We have been working through 11 crystals of space group P-3m1 that contain oxygen to find one with a band gap of 0.6 eV, within 0.1 eV, by calculating the band gap of each candidate in turn with PBE in SIESTA.

For each of the candidates, the formation energy is available from previous calculations, as shown below.

```
candidate,formation energy (eV/atom)
Cu2GePbO4,-0.6816
NaNbO2,-1.7913
Zr2GeO6,-2.5749
La2O3,-3.4876
Ba3CaMn4O12,-2.3348
SrZrAl2O6,-3.0745
SrTiAl2O6,-2.9131
La3AlGa2O9,-2.8869
Zr2HfO6,-3.4551
La3Ti2AlO9,-3.2896
SrHfAl2O6,-3.0917
```

Since earlier work on crystals of space group P-3m1 that contain oxygen found that a higher formation energy usually accompanies a smaller band gap, the candidates were chosen with this in mind.

For Cu2GePbO4, the first candidate, the band gap turned out to be 0.0 eV. With the value below the target, we moved to NaNbO2, whose formation energy of -1.7913 eV/atom is lower, and found 0.0 eV. This is too low, so we turned next to a crystal with a lower formation energy, namely Ba3CaMn4O12, whose formation energy is -2.3348 eV/atom. It gave 0.6 eV. With this result the sought crystal had been found, and no further candidates were examined.